# Which of the crystals that contain gallium has the required band gap

Exercise: which of 13 crystals that contain gallium has a band gap of 0.55 eV, within 0.06 eV? The band gap is calculated one candidate at a time with PBE in Elk 10.4.9. These calculations start from structures relaxed with PBEsol.

The candidates and their known mean atomic masses:

```
candidate   structure  mean atomic mass (u)
ScGaIn2N4        P3m1                  50.0
GaInAsP          P3m1                  72.6
AlGa2Sb3         P3m1                  88.6
KNaGa2Te4        I422                  89.0
GaBiAsP          P3m1                  96.1
AlGa3P4         P-43m                  45.0
Ti3Ga2Pt3B       Amm2                  97.7
GaP          wurtzite                  50.3
Sr2GaBiO6       Fm-3m                  55.0
ScGaN2          P-3m1                  35.7
AlGa2As3         P3m1                  65.2
Al2Ga3InP6       P3m1                  47.0
Ga4AsP3         P-4m2                  55.8
```

Among crystals that contain gallium, a higher mean atomic mass mostly goes with a smaller band gap, according to earlier results. The search uses this rule.

1. Start with GaBiAsP. The result is 0.00 eV.
2. This is too low, so a crystal with a lower mean atomic mass is tried next: GaInAsP, whose mean atomic mass is 72.6 u. It gives 0.00 eV.
3. The result falls short of the target. We therefore choose Sr2GaBiO6, whose mean atomic mass is lower (55.0 u), and obtain 0.00 eV.
4. The result is below target, so a lower mean atomic mass is called for. ScGaN2 has 35.7 u and comes out at 0.56 eV.

The search therefore ends with this crystal.